### A target Fermi velocity among crystals that contain manganese

Using LDA in Quantum ESPRESSO 7.5, candidates from 11 crystals that contain manganese are calculated one after the other until one has a Fermi velocity within 0.1 ×10⁵ m/s of 4.0 ×10⁵ m/s. No relaxation was part of these runs. The structures had already been relaxed with PBEsol. Already available for every candidate is the mean atomic mass, listed here.

| candidate | structure | mean atomic mass (u) |
|---|---|---|
| MnFeNi2 | Pmmm | 57 |
| MnPd2Sb | Heusler | 97 |
| MnFe2Co | P4/mmm | 56 |
| MnCu2Sb | Heusler | 76 |
| MnRu | CsCl type | 78 |
| MnCo | CsCl type | 57 |
| MnAlCd2 | Heusler | 77 |
| Mn2NiPt | P4/mmm | 91 |
| VMn2Si | Heusler | 47 |
| MnFe | CsCl type | 55 |
| MnFe | Cmme | 55 |

For crystals that contain manganese, past results show a higher mean atomic mass usually together with a higher Fermi velocity. Candidates are picked accordingly.

MnPd2Sb is calculated first and gives 5.2 ×10⁵ m/s.

With the value too high, MnAlCd2 comes next for its lower mean atomic mass of 77 u, and it gives 4.0 ×10⁵ m/s.

This is the crystal we were looking for, so the search stops here.